Using the unnamed code at the PBEsol level, we calculate the minimum direct gap of 9 crystals that contain strontium one at a time until a value of 1.002 eV, within 0.100 eV, is found. Earlier calculations provide the formation energy for every candidate, as summarised in the following table.

| candidate | structure | formation energy (eV/atom) |
|---|---|---|
| SrZn2O3 | Immm | -1.8931 |
| SrCaSn2O6 | Fm-3m | -2.2137 |
| Sr3V2O8 | R-3m | -2.9340 |
| SrLa3As3S | P-6m2 | -1.3638 |
| SrSnS3 | Pnma | -1.1803 |
| Sr2ZrO4 | I4/mmm | -3.1802 |
| Sr3Si2Sb4 | C2/c | -0.6130 |
| SrCd2AsP | P4mm | -0.4703 |
| Sr2NbAlO6 | Fm-3m | -3.1042 |

In the case of crystals that contain strontium, earlier work shows that a higher formation energy is largely associated with a smaller minimum direct gap, and the search is steered accordingly.

Sr3Si2Sb4 is calculated first and gives 0.411 eV. Since the result lies below the target, the next candidate should have a lower formation energy. The choice is SrSnS3 (-1.1803 eV/atom), giving 0.996 eV. The target is reproduced within the tolerance, and this crystal is accordingly selected.